Among 10 crystals of four elements, which one reaches a minimum direct gap of 0.329 eV, within 0.080 eV? We calculate the minimum direct gap with PBE in GPAW, candidate by candidate.

The table gives the known mean atomic mass of each candidate:

| candidate | mean atomic mass (u) |
|---|---|
| RbNaGeAs2 (Ima2) | 66.2 |
| Mg4SiSnO8 (P2/m) | 26.6 |
| Zn2HgTe2Se (I-4m2) | 110.9 |
| Al4In4SbAs7 (Pm) | 75.8 |
| Al3SbAsP (Imm2) | 51.4 |
| MgZnAl4Se8 (F-43m) | 59.2 |
| Na3TaNb2O9 (P-3m1) | 38.6 |
| ScGeSbS4 (I-4m2) | 52.5 |
| ZrHfPb2O6 (Fm-3m) | 78.0 |
| Na2SbH2I (Pm) | 49.4 |

Among crystals of four elements, a higher mean atomic mass mostly goes with a smaller minimum direct gap. Earlier results show this. It guides which candidate to try next.

We calculate Na3TaNb2O9 first. Its minimum direct gap is 2.018 eV.

The result is too high. Al4In4SbAs7 has a higher mean atomic mass, namely 75.8 u. It comes out at 0.282 eV.

This is the crystal we wanted. No further candidates are needed.